This search uses PET-OMAD-S in UPET to find the pressure at which SnAs (rock salt) reaches a mean nearest-neighbour distance of 2.842 Å within 0.002 Å. Only a fixed set of settings is available for the runs, namely 0, 1, 2, 3 and 4 GPa.

Our first calculation is at 4 GPa. The result is 2.807 Å.
The result so far is too low. Since pressure usually brings the atoms closer together, the next setting should lie on the side that corrects this, so we ran 3 GPa, which gave 2.818 Å.
Assuming the result changes linearly through the last two runs, the target lies at about 0.8 GPa. Using the nearest possible setting, 1 GPa, we obtain 2.842 Å.
At 1 GPa we get 2.842 Å, close enough to 2.842 Å, so the search ends after three runs.